A search was made for the strain along [010] under uniaxial stress that brought the density of TiAl6W (C2/m) to 5.377 g/cm³, within 0.006 g/cm³, using calculations with PBEsol in VASP. No settings other than -1.5, 0, +1.5 and +3 % could be used for the runs.

A first calculation was carried out at 0 % and gave 5.416 g/cm³.

The current value was too high, and because stretching a crystal usually lowers its density, the search turned to the side this implied. At +3 % the result was 5.338 g/cm³.

From a linear estimate based on the last two runs, the target was expected at about +1.5 %. The next run, at +1.5 %, gave 5.378 g/cm³.

This met the target of 5.377 g/cm³ within the tolerance, and no further runs were made.